**Adjusting the biaxial strain in the (100) plane to reach a required volume per atom of WMo6C7 (Cm)**

A volume per atom of 10.381 Å³, within 0.030 Å³, is targeted for WMo6C7 (Cm) by varying the biaxial strain in the (100) plane. All runs were made in VASP with PBE. Only a fixed set of settings can be used for the runs, namely -2, -1, 0, +1 and +2 %.

At +1 %, a value of 10.593 Å³ is obtained. The value so far is too high. Since stretching a crystal usually gives it more volume, the next run uses −1 %, which gives 10.283 Å³. From a straight line through the two most recent results, the target should be met near −0.4 %. The run was made at 0 %, the nearest possible setting, giving 10.437 Å³. The closest result is 10.437 Å³, obtained with 0 %, and it is still outside the tolerance. The target of 10.381 Å³ lies between the results for −1 % and 0 %, which are neighbouring settings, so no further setting can be tried. Linear interpolation gives about −0.4 % as the point where the target would be reached.